# Data on ZnInCuSb2 (Pmmm): pressure and the resulting lattice parameter b

The question is which pressure gives ZnInCuSb2 (Pmmm) a lattice parameter b of 3.8674 Å, within 0.0060 Å. It is answered by calculations with r2SCAN, carried out in the unnamed code. Calculations are available only at the following settings: 0, 1.5, 3 and 6 GPa.

The first run, at 0 GPa, gives 3.9935 Å. It is known that pressure usually shortens the lattice parameters. With the current value too high, the next run therefore uses 1.5 GPa and returns 3.9566 Å. Drawing a straight line through the last two results gives about 5.1 GPa for the target. The run is made at 6 GPa, the nearest available setting, and yields 3.8710 Å. This is within the tolerance, and the search ends after three runs.